Target: a mean nearest-neighbour distance of 1.8778 Å for SiC (R3m), within 0.0010 Å, reached by adjusting the strain along [0001] under uniaxial stress. Each run is a PBEsol calculation in the unnamed plane-wave code. Calculations are possible at -2, -1, 0, +1 and +2 % and at no other setting.

The search begins at −2 %, which gives 1.8665 Å. The value so far is too low. Since stretching a crystal usually moves its atoms apart, −1 % was run next. It gave 1.8784 Å.

The target of 1.8778 Å is met within the tolerance. The search is complete after two runs. Exactly 1.8778 Å would be expected at about −1.05 %, interpolating between runs.